What share of Co replaced by Ir brings the density of YCo5 (P6/mmm) to 17.4 g/cm³? We accept anything within 0.5 g/cm³ and find it with PBEsol calculations in VASP 6.6.1. The settings we can run are 0, 40, 60, 80 and 100 %, and those are the only ones available to us.

A first run at 60 % gives 14.3 g/cm³.

The value is below the target, and one point doesn't show us the direction. A second run at 100 % gives 17.1 g/cm³. That falls within the tolerance, so we are done.